Goal: one of 14 crystals that contain aluminium with a formation energy of -0.55 eV/atom, within 0.09 eV/atom. Candidates are calculated singly with PBEsol in VASP.

I list below the known mean nearest-neighbour distance of the candidates, as obtained in earlier calculations.

| candidate | structure | mean nearest-neighbour distance (Å) |
|---|---|---|
| Al4CoIr | Cmmm | 2.48 |
| TaNb3Al4O16 | Immm | 1.94 |
| CrAlWC | P6_3mc | 2.17 |
| TiAl2RuW | I4mm | 2.62 |
| MnAl2ReGe2 | P-4m2 | 2.53 |
| AlInSi | half-Heusler | 2.76 |
| ScAlCu2O4 | P2/m | 1.87 |
| Al3Ga2In3P7N | Cm | 2.29 |
| AlGaSbAs | Pmm2 | 2.53 |
| Al3Ga2Sb5 | Imm2 | 2.66 |
| AlGaIn4Bi4P2 | C222 | 2.67 |
| Al3Ga2Sb4P | R3m | 2.57 |
| TiNbAl10 | P312 | 2.79 |
| Al3As3N8 | Pm | 1.81 |

Among crystals that contain aluminium, a larger mean nearest-neighbour distance has mostly gone with a higher formation energy in earlier results, and this guides my choice. First I calculate Al3Ga2Sb5 and get -0.11 eV/atom. The result is above the target. Next is Al4CoIr, with a smaller mean nearest-neighbour distance of 2.48 Å, which gives -0.54 eV/atom. With this crystal the search is complete after two runs.